Which strain along [100] under uniaxial stress gives WMo3 (P2/m) a volume per atom of 15.60 Å³, within 0.02 Å³? This is found by calculation, with PBEsol in Quantum ESPRESSO. The available settings are 0, +1.5, +3 and +4.5 %, and no others.

The first run, at 0 %, gives 15.39 Å³. The value so far is too low. Since stretching a crystal usually gives it more volume, the next setting is +1.5 %, on the side this points to. It gives 15.47 Å³. A straight line through the last two runs reaches the target at about +3.9 %. The nearest available setting, +4.5 %, gives 15.66 Å³. The last two runs, joined by a straight line, point to about +3.6 %. The run is made at +3 %, the nearest setting, and gives 15.56 Å³. No setting meets the tolerance. The target of 15.60 Å³ lies between the results for +3 % and +4.5 %, which are neighbouring settings, but neither is close enough. The nearer is +3 %, at 15.56 Å³. A straight line between the two results reaches 15.60 Å³ at about +3.6 %.